Let's find, for ZnO (wurtzite), the biaxial strain in the plane normal to [001] at which the shortest interatomic distance is 1.969 Å, allowing 0.001 Å either way. The calculations are done with PBEsol in the unnamed code. Before guessing, remember that the setting can only be 0, +0.6, +1.2, +2.4 and +3 %, because those are the runs we are able to do.

Our first run is at +2.4 %, and it returns 1.987 Å.

We are too high at this point. The physics helps here: stretching a crystal usually moves its atoms apart. So we move to +0.6 %, and that gives 1.973 Å.

If the change were linear, the target would be at about +0.09 %. Nearest to that is 0 %, and the run there gives 1.969 Å.

This one meets the target, since 0 % gives 1.969 Å, and we needed three runs to get there.

All the runs just described are collected below, in the order they were carried out.

| strain (%) | shortest distance (Å) |
|---|---|
| 2.4 | 1.987 |
| 0.6 | 1.973 |
| 0 | 1.969 |